At what pressure is the mean nearest-neighbour distance of Os (hcp) equal to 2.6743 Å, within 0.0008 Å? LAK calculations in VASP give the answer. Runs are possible only at the following settings: 0, 2.5, 5 and 7.5 GPa.

The search starts at 0 GPa, with a result of 2.6899 Å. The value so far is too high. Since pressure usually brings the atoms closer together, the next setting is 2.5 GPa. It gives 2.6846 Å.

By a straight line through the last two points, the target lies at about 7.4 GPa. 7.5 GPa is the nearest setting and gives 2.6746 Å. That result is close enough to 2.6743 Å. The search stops after three runs.